One candidate at a time, the effective electron mass of 11 crystals of three elements is calculated with LDA in SIESTA until one lies within 0.02 mₑ of 0.27 mₑ. All calculations start from structures previously relaxed with PBEsol. The table below lists the minimum direct gap for each candidate, taken from earlier calculations.

```
candidate  structure  minimum direct gap (eV)
K3ZnCl5       I4/mcm                    4.241
AlIn2N3           R3                    0.783
ZnHgS2          P3m1                    0.447
Si3GeO8         P2/m                    3.641
Sc3In5N8        P222                    1.446
MgHgSe2           Pm                    0.486
CaHfO3          P4mm                    3.905
ScGa3O6           R3                    3.393
AlGa5N6         P3m1                    2.292
Si5CN8           I-4                    2.466
Mg4Zn3O7          Cm                    2.703
```

Among crystals of three elements, a larger minimum direct gap has mostly gone with a larger effective electron mass in earlier results. The choice of candidates follows this trend. Starting with ScGa3O6, the calculation gives 0.32 mₑ. The value lies above the target, so the search turns to a smaller minimum direct gap and takes Mg4Zn3O7, at 2.703 eV. This gives 0.28 mₑ. Its value matches the target of 0.27 mₑ within the tolerance, so the search ends here.